Finding the biaxial strain in the (001) plane at which SnPbO3 (I4/mcm) has the required in-plane stress

HSE06 calculations in VASP are used to find at which biaxial strain in the (001) plane the in-plane stress of SnPbO3 (I4/mcm) equals 1.90 GPa, within 0.40 GPa. Calculations can be carried out only at the following settings: -1.5, -0.75, +0.75 and +1.5 %.

The search starts at -0.75 %, which gives -2.06 GPa. At this stage the value is too low. Given that more stretching needs more tensile stress, +0.75 % is the setting to try next, and it gives 1.96 GPa.

The search is complete, since this value is within the tolerance. For exactly 1.90 GPa, interpolation between runs gives about +0.728 %.